# Finding the share of Si replaced by Ge that gives SiO2 (P4_12_12) a chosen lattice parameter c

We look for the share of Si replaced by Ge that brings the lattice parameter c of SiO2 (P4_12_12) to 7.27 Å, allowing a tolerance of 0.01 Å. The calculations use MACE-MPA-0 in MACE. Calculations are available only at 0, 25, 50, 75 and 100 %, so the answer has to be one of these settings.

Starting at 100 %, we find 7.34 Å. Starting from the end of the range gave a value that was too high. That leaves settings on one side only. With 50 % the result is 7.19 Å. From a straight line through the two latest points, the target should lie at roughly 77 %. A run at 75 %, the nearest setting to this, yields 7.27 Å. The result is therefore acceptable and no further runs are needed.